The pressure required for a set lattice parameter c in Pb4SeS3 (R-3m)

Problem: find the pressure for which the lattice parameter c of Pb4SeS3 (R-3m) equals 41.49 Å within a tolerance of 0.07 Å. Calculations use PW91 in SIESTA 5.4.2. Consider only 0, 1.5, 3 and 6 GPa, since runs at any other setting are not possible here.

Start with 0 GPa. The result is 42.06 Å.

The current result is too high. It is known that pressure usually shortens the lattice parameters. The search therefore moves to 3 GPa, which gives 41.37 Å.

Since the target falls between the values at 0 GPa and 3 GPa, we try 1.5 GPa, which lies in between, and obtain 41.71 Å.

The search ends without a setting that meets the target 41.49 Å. The results for the neighbouring settings 1.5 GPa and 3 GPa bracket it, yet both lie outside the tolerance. Setting 3 GPa comes closest, with 41.37 Å. By linear interpolation, the target would be reached at about 2.5 GPa.